We looked for a density of 4.0 g/cm³, within 0.2 g/cm³, among 12 crystals of space group I4_1/amd. One candidate at a time was calculated with PET-OMAD-S+D3(BJ) in UPET. The table below gives the known mean atomic mass for each candidate.

| candidate | mean atomic mass (u) |
|---|---|
| BiVO4 | 53.99 |
| TaBiO4 | 75.65 |
| ScVO4 | 26.65 |
| LuInN2 | 79.45 |
| HfO2 | 70.16 |
| ZrSiO4 | 30.55 |
| HfSnO4 | 60.20 |
| ScInN2 | 46.95 |
| TiO2 | 26.62 |
| HfSiO4 | 45.10 |
| YInN2 | 57.94 |
| SnO2 | 50.24 |

For crystals of space group I4_1/amd, earlier results indicate that the density is mostly higher where the mean atomic mass is higher. The choice of candidates follows this trend. The first candidate was ScInN2, with a density of 6.7 g/cm³. To lower the result, the next candidate needed a lower mean atomic mass. TiO2, with 26.62 u, gave 4.0 g/cm³. It is therefore the crystal that was looked for. The search required two runs.